I looked for a crystal among 13 crystals that contain ruthenium with a density of states near the Fermi level of 0.37 states/eV per atom, give or take 0.03 states/eV per atom. Each candidate was calculated in turn with r2SCAN in VASP. Structure relaxation was done earlier with PBEsol, and I kept those structures here.

The table below lists the mean atomic mass of each candidate, which was already known.

```
candidate           mean atomic mass (u)
CoNiRu2 (P3m1)                        80
IrRu3Ge4 (R3)                         98
Sr2ZrRuO6 (Amm2)                      46
NiRuSi4 (R-3m)                        45
Al3CoPtRu (P4mm)                      73
ZrRuSnPbO6 (Imm2)                     61
La2ScRuO6 (P4/mmm)                    52
Al6CoNiRu (P3m1)                      42
Ir3Ru4 (R-3m)                        140
Co3NiPtRu5 (P4mm)                     94
CoPtRuSi6 (P3m1)                      58
Fe6Ru (C2/m)                          62
Nb3RuN4 (P3m1)                        54
```

In earlier results for crystals that contain ruthenium, the density of states near the Fermi level is mostly higher when the mean atomic mass is higher. This trend guides the choice. The search starts at La2ScRuO6, whose density of states near the Fermi level is 0.20 states/eV per atom. Too low. I moved to Fe6Ru, whose mean atomic mass is higher at 62 u, and got 0.67 states/eV per atom. Too high. I moved to Nb3RuN4, whose mean atomic mass is lower at 54 u, and got 0.39 states/eV per atom. That matches the target of 0.37 states/eV per atom within the tolerance, so this crystal is the one, found after three runs.